The task is to find the biaxial strain in the (11-20) plane that brings the mean nearest-neighbour distance of Ti4HgPbC2 (P-6m2) to 2.3157 Å, within 0.0010 Å. Each run is a PBEsol calculation in the unnamed code. Runs are available only at -1, -0.5, 0, +0.5 and +1 %.

The first run, at +1 %, gives 2.3411 Å. So far the value is too high. We know that stretching a crystal usually moves its atoms apart. The search therefore moves to +0.5 %. The result is 2.3376 Å. The direction was correct. The step was too short. At 0 %, further along, the value is 2.3341 Å. Right direction, not yet far enough. The run at −1 % yields 2.3154 Å. That result is close enough to the target of 2.3157 Å. The search stops here.